Searching crystals that contain indium for a target band gap

The question is which of 10 crystals that contain indium has a band gap of 2.1 eV, within 0.1 eV. The band gap is calculated with mBJ in VASP 6.6.1, one candidate at a time. The crystal structures had been relaxed beforehand with PBE.

The search can draw on the mean atomic mass, which is known for every candidate:

```
candidate    structure  mean atomic mass (u)
In6P5N            C222                  71.5
Al2In3As2P3         Cm                  64.1
Al4GaInN6           Cm                  31.4
Zn2GaIn3O8          Cm                  48.1
YAlInN3           I4mm                  45.5
In2O3             C2/m                  55.5
AlInSbP             Cm                  73.6
In2CdTe2Se2         C2                 107.9
In2Ge2O7          C2/m                  44.3
Sc3InN4          Pm-3m                  38.2
```

Earlier results for crystals that contain indium show that those with a higher mean atomic mass mostly have a smaller band gap, and this guides the choice of candidates.

Calculation starts with In2O3, whose band gap comes out at 2.7 eV. The value is too high, which points to a higher mean atomic mass. The next candidate, In6P5N at 71.5 u, gives 0.8 eV. A linear estimate from the last two results places the target near a mean atomic mass of 60.6 u. The closest remaining candidate is Al2In3As2P3 (64.1 u), which yields 1.7 eV. After three runs, the search stops short of its aim. The accumulated results and the guiding rule place the mean atomic mass of the wanted crystal between 55.5 u and 64.1 u. None of the remaining candidates lies in that interval, and the nearest value obtained was 1.7 eV, for Al2In3As2P3.